One candidate at a time, LDA calculations in CP2K give the change in volume per atom of 11 point defects in crystals that contain selenium, with the aim of reaching 4.52 % within 0.20 %.

Earlier calculations provide the distance to the site's neighbours for every candidate, as listed in the table.

\begin{tabular}{lrrr}
\hline
candidate & crystal structure & defect & mean distance to neighbours (Å) \\
\hline
AlCuSe2 & Amm2 & In-doped, cell of 36 atoms & 2.740 \\
TiMoTe3Se & P3m1 & 8.33\% Cl & 2.451 \\
MoSnSe2S2 & P3m1 & Sb-doped, cell of 24 atoms & 2.797 \\
Sn3Se4S2 & P-3m1 & Cl-doped, cell of 36 atoms & 2.767 \\
Ga4Se3S & P3m1 & 6.25\% Si & 2.370 \\
Bi2Se & P-3m1 & Cl-doped, cell of 36 atoms & 3.187 \\
TiSnSe4 & P-3m1 & 25\% Bi & 3.250 \\
Zn3CdTe2Se2 & Cmm2 & Ga-doped, cell of 32 atoms & 2.611 \\
CdHg3Se4 & P-42m & Ga-doped, −0.5\% biaxial strain in the (001) plane, cell of 32 atoms & 2.450 \\
TiMoSeS3 & P3m1 & As-doped, cell of 24 atoms & 2.584 \\
Cd2TeSe & R3m & Sb-doped, cell of 28 atoms & 2.725 \\
\hline
\end{tabular}

For point defects in crystals that contain selenium, earlier results indicate that the distance to the site's neighbours and the change in volume per atom tend to rise together: a larger distance to the site's neighbours mostly means a larger change in volume per atom. The choice of candidates follows this.

For the first candidate, Sb-doped Cd2TeSe, the calculated change in volume per atom is 1.09 %. This is too low, so a crystal with a larger distance to the site's neighbours is next: TiSnSe4 with 25% Bi, whose distance to the site's neighbours is 3.250 Å. It gives 4.61 %. This is the crystal sought, since its result meets the target of 4.52 %.